### Biaxial strain in the (001) plane required for a given band gap in Li8S3O (Pm-3m)

At what biaxial strain in the (001) plane does the band gap of Li8S3O (Pm-3m) come to 4.62 eV, within 0.01 eV? Calculations with PBE0@PBE in GPAW answer this. The crystal structures were relaxed beforehand with PBE. Values exist only at 0, +0.75, +1.5 and +2.25 %, with no intermediate settings.

At 0 % the result is 4.74 eV. With the first run at the end of the range already too high, the remaining candidates lie on one side. Of these, +1.5 % comes next and gives 4.66 eV. A linear estimate places the target at about +2.25 %. The run at the nearest setting, +2.25 %, yields 4.62 eV. This meets the target within the tolerance and concludes the search.